**Which of the crystals that contain bismuth has the wanted elastic constant C33**

This section searches 10 crystals that contain bismuth for an elastic constant C33 of 96.88 GPa, with a tolerance of 7.00 GPa. The calculations use PBEsol in VASP and proceed candidate by candidate. The volume per atom of each candidate has been calculated before. The table that follows reports these results.

| candidate | volume per atom (Å³) |
|---|---|
| Na6BiSb (P-6m2) | 29.619 |
| K2Be2BiAs (P-6m2) | 25.628 |
| Bi2O3 (P-3m1) | 15.164 |
| ScAlBi2O6 (R-3) | 12.077 |
| LaSc2BiO6 (R3) | 13.367 |
| SrAl2Bi2 (P6_3/mmc) | 31.572 |
| Li2TaBiO6 (R3) | 11.046 |
| Al3GaBiAs3 (R3m) | 24.938 |
| K5Sr2Bi3 (I4/mmm) | 42.799 |
| LiBiO3 (R-3) | 12.446 |

Among crystals that contain bismuth, a larger volume per atom has in earlier results mostly gone together with a lower elastic constant C33. The search draws on this tendency.

1. For Al3GaBiAs3, the first candidate, the calculation yields 120.83 GPa.
2. Too high a result points to a crystal with a larger volume per atom. The choice is Na6BiSb, with 29.619 Å³. It yields 45.25 GPa.
3. Through the two latest results we draw a straight line, which meets the target near a volume per atom of 26.421 Å³. We take K2Be2BiAs, with 25.628 Å³, and obtain 48.23 GPa.

The rule that guided the search, together with the results obtained, points to a volume per atom between 24.938 Å³ and 25.628 Å³. No candidate that remains untried has a volume per atom in this range. The search therefore ends here without a result. Of the crystals computed, Al3GaBiAs3 came closest, with 120.83 GPa.